To find which of 14 crystals of space group P1 has a band gap of 1.9 eV within 0.1 eV, I calculated the candidates one by one using GPAW 26.7.0 at the PBEsol level. Earlier calculations give the mean nearest-neighbour distance for every candidate, as shown below.

\begin{tabular}{lr}
\hline
candidate & mean nearest-neighbour distance (Å) \\
\hline
SiGe10Pb & 2.4989 \\
Ti3GeN4O2 & 1.8241 \\
Ga4Te3Se2S & 2.4493 \\
GeSnSe3S & 2.3371 \\
Ta2SbAsO8 & 1.9124 \\
Al3Ga4As7 & 2.4606 \\
YSc2AlN4 & 2.1420 \\
GePbSeS3 & 2.3008 \\
Ti2SiGeN4O2 & 1.7557 \\
SiGe2PbN4O2 & 1.7795 \\
Li2AlGaTeSe3 & 2.4665 \\
Zn4Si2GeSnN8 & 1.8577 \\
Ge2BiSbTe5 & 2.8536 \\
AuPtGe7Sn & 2.6168 \\
\hline
\end{tabular}

Earlier results for crystals of space group P1 show that those with a larger mean nearest-neighbour distance mostly have a smaller band gap, and I used this to guide the choice.

I began with Ga4Te3Se2S, which gave 1.0 eV. This is too low, so I turned to a crystal with a smaller mean nearest-neighbour distance: YSc2AlN4, whose mean nearest-neighbour distance is 2.1420 Å. It gave 0.3 eV. YSc2AlN4 did not follow the expected trend, and its result lies further from the target. Factors other than the mean nearest-neighbour distance evidently play a part. To bring the value up, I chose Ti2SiGeN4O2, whose mean nearest-neighbour distance is smaller at 1.7557 Å. Its result was 2.5 eV. I estimated the required mean nearest-neighbour distance at about 1.8611 Å with a straight line through the last two points. Zn4Si2GeSnN8, at 1.8577 Å, was the closest match left and gave 1.9 eV. With this result inside the tolerance, this crystal is the one sought, found after four runs.